I want to know at which strain along [0001] under uniaxial stress the volume per atom of AlGaSbAs (R3m) reaches 24.719 Å³, within 0.030 Å³. I answer this with LDA calculations in Quantum ESPRESSO. The available runs cover -2, -1, 0, +1 and +2 % and nothing in between.

The first run, at 0 %, gives 25.011 Å³. With the value too high, I used what is known from physics: stretching a crystal usually gives it more volume. That pointed me to -1 %, and the run gave 24.848 Å³. A straight line through the last two runs reaches the target at about -1.8 %. The nearest setting available is -2 %, which gives 24.704 Å³. This lies close enough to the target of 24.719 Å³, and I stopped after three runs.